At which share of Ge replaced by Pb does the mean nearest-neighbour distance of HfFeGe (P-62m) come to 2.58 Å, within 0.01 Å? This is determined by calculations with PBEsol in GPAW. The search is confined to 0, 33.3, 66.7 and 100 %, since runs are possible at these settings only.

The first run, at 0 %, gives 2.52 Å. With 33.3 %, the next run gives 2.54 Å. This follows from the first run, which used the outermost setting and returned a value that was too low, so only one side of the range was left to search. The last two runs, joined by a straight line, point to roughly 100 %. Run at 100 %: 2.68 Å. Fitting a straight line to the last two results puts the target near 52 %. A run at 66.7 %, the nearest available setting, yields 2.58 Å. This agrees with the target within tolerance, which ends the search.